At which share of Sr replaced by Ca does the lattice parameter a of BaSrO2 (P-6m2) reach 3.5932 Å, within 0.0060 Å? Calculations with PBEsol in VASP can answer this. Runs were possible at a fixed set of settings only. These were 0, 33.3, 66.7 and 100 %.

At 66.7 %, the calculation gives 3.5563 Å. That is too low. One run does not show which way to go, so we try 100 %. It gives 3.5135 Å. A linear estimate from the last two results points to about 38 %. We run the closest setting, 33.3 %, and get 3.5972 Å. This is close enough to the target of 3.5932 Å. The search stops after three runs.

Below is a list of every run, from first to last.

| share replaced (%) | a (Å) |
|---|---|
| 66.7 | 3.5563 |
| 100 | 3.5135 |
| 33.3 | 3.5972 |